Finding the biaxial strain in the (010) plane at which Mg7ZnO8 (P2/m) reaches a set mean nearest-neighbour distance

At which biaxial strain in the (010) plane does the mean nearest-neighbour distance of Mg7ZnO8 (P2/m) come to 2.0409 Å? The tolerance is 0.0040 Å. Runs are done with MACE-MPA-0+D3(BJ) in MACE 0.3.16. The choice is limited to -3, -1.5, 0, +1.5 and +3 %. Runs at other settings are not possible.

Run 1, at 0 %: 2.1008 Å.

Stretching a crystal usually moves its atoms apart. The value so far is too high. So −1.5 % is tried next. It gives 2.0732 Å.

A straight line through the last two runs reaches the target at about −3.3 %. The nearest available setting is −3 %. It gives 2.0426 Å.

This is close enough. The search is complete after three runs.